Using PBE in GPAW, we look for the biaxial strain in the (110) plane at which the in-plane stress of AlAs (zinc blende) comes to −2.38 GPa, with a tolerance of 0.20 GPa. Only the settings -1.6, -0.8, +0.8 and +1.6 % are open to us for calculations.

The first run, at +1.6 %, gives 2.21 GPa.

The current value is too high, and more stretching needs more tensile stress. The next setting is therefore +0.8 %. It returns 1.12 GPa.

We fit a straight line to the last two runs and find the target at roughly −1.77 %. Running at −1.6 %, the nearest available setting, gives −2.34 GPa.

This meets the target of −2.38 GPa within the tolerance, and the search finishes after three runs.